### Searching crystals of three elements for a chosen density

Which of 11 crystals of three elements has a density of 9.01 g/cm³, within 0.30 g/cm³? We calculate the density with MACE-MPA-0 in MACE 0.3.16, one candidate at a time.

Here are the candidates with their mean atomic mass, which is known in advance.

```
candidate	structure	mean atomic mass (u)
Ge7TeSe6	C2/m	79.3
Mn3Cu2O5	R-3m	37.2
HfFe2Si2	Pbcm	69.3
Zn2NiPt	Pmmm	96.1
HfTi3O8	P2	37.5
VMn2Sn	Ama2	69.9
AlPS4	I-4	31.0
NaBiH6	R-3	29.8
Al3CoPt4	P3m1	115.0
Y2Sc3N5	R-3m	38.3
ZnCd2Te3	P6_3mc	112.2
```

Among crystals of three elements, earlier results suggest that the density is mostly higher when the mean atomic mass is higher. The search makes use of this trend.

We begin with Mn3Cu2O5. Its density comes out as 5.80 g/cm³. Since the result is below the target, we look for a higher mean atomic mass. HfFe2Si2, at 69.3 u, gives 9.01 g/cm³. The search ends here, as this crystal matches what we were looking for.